Which of 13 crystals that contain germanium has a Young's modulus of 195 GPa, to within 7 GPa? The Young's modulus is calculated with PET-OMAD-S in UPET, one candidate at a time.

Values of mean nearest-neighbour distance for the candidates come from earlier calculations and are given below.

```
candidate     structure  mean nearest-neighbour distance (Å)
SiGeSn2N4        Pmc2_1                                 1.90
SiGeSn2            C2/m                                 2.52
Si4GeSn          C222_1                                 2.42
Zr2Pd12Si3Ge        P-6                                 2.58
MgGeO3              R-3                                 1.90
Ge2C              Fd-3m                                 2.17
GeSn6C5            Pmm2                                 2.22
Ge2SnS3              Cm                                 2.54
Si6GeSn2PbC6         Pm                                 2.01
AlCu6Ge            Pmm2                                 2.55
ZrSi2GeO8            Pm                                 1.84
LaGe               Pnma                                 2.89
TiVGe4             F222                                 2.58
```

Earlier results suggest a rule for crystals that contain germanium. Those with a larger mean nearest-neighbour distance mostly show a lower Young's modulus, and the next candidate is picked accordingly.

The first candidate is SiGeSn2, with a Young's modulus of 61 GPa.

Below the target, so the search moves to a smaller mean nearest-neighbour distance. SiGeSn2N4, with 1.90 Å, gives 197 GPa.

The crystal matches the target of 195 GPa, so no further crystals need checking.